Which of the 9 crystals that contain nitrogen has a band gap of 1.63 eV, within 0.07 eV? We calculate the band gap of one candidate after another with PBE in Elk. Before these calculations, the structures were relaxed with PBEsol, which is not the method used for the values themselves. What we know beforehand is the mean atomic mass of every candidate, listed here:

| candidate | mean atomic mass (u) |
|---|---|
| YAlN2 (R-3m) | 36 |
| InNi3N (Pm-3m) | 61 |
| Ca3PN (Pnma) | 33 |
| Cr3GaN (Pm-3m) | 48 |
| ScGaN2 (P-4m2) | 36 |
| Y2GaInN4 (P2/m) | 52 |
| Hf4CN3 (Pm-3m) | 96 |
| TaNbN2 (Imm2) | 75 |
| GaInN2 (R-3m) | 53 |

Earlier results for crystals that contain nitrogen show that those with a higher mean atomic mass mostly have a smaller band gap, and we use this to guide the choice of the next candidate. Beginning with ScGaN2, we find a band gap of 1.96 eV. Since the result is above the target, we turn to a crystal with a higher mean atomic mass, namely Y2GaInN4 (52 u). It gives 1.66 eV. The search is thus finished after two runs, since this crystal is the one we set out to find.